Using PBE+U+D3(BJ) in SIESTA 5.4.2, we will search for the biaxial strain in the (001) plane at which the strain normal to the plane of CdCu2SnO4 (C2/m) comes to 0.73 %, allowing a deviation of 0.20 %. You cannot pick any value you like here. Runs are possible at -1.5, -0.75, +0.75 and +1.5 %, and at no other settings.

To begin, a run at +1.5 % yields -1.78 %. So far the value is too low. Since a crystal that is stretched in a plane usually gets thinner across it, the next setting should lie on the side this points to, so we try +0.75 %. It gives -0.89 %. A straight line through the last two runs reaches the target at about -0.62 %. The nearest available setting is -0.75 %, which gives 0.85 %. This result is close enough to the target of 0.73 %, and the search stops here after three runs.